The question here is which share of N replaced by C brings the density of ZrHf4N5 (Immm) to 12.53 g/cm³, with a tolerance of 0.05 g/cm³. The runs were done with r2SCAN in VASP 6.6.1. Keep in mind that runs can be done only at 0, 20, 80 and 100 %.

At 100 %, the first result is 11.43 g/cm³.

Since the first run already used a setting at the edge of the range and gave too low a value, only one direction is left. The run with 80 % gives 11.63 g/cm³.

We are closer, but not there yet. Going further, to 20 %, gives 12.29 g/cm³.

The step helped but did not go far enough. At 0 %, further along, the result is 12.53 g/cm³.

This meets the target of 12.53 g/cm³ within the tolerance, so no further runs are needed. In total the search took four runs.

Here is the full list of runs, kept in the order in which they were made.

| share replaced (%) | density (g/cm³) |
|---|---|
| 100 | 11.43 |
| 80 | 11.63 |
| 20 | 12.29 |
| 0 | 12.53 |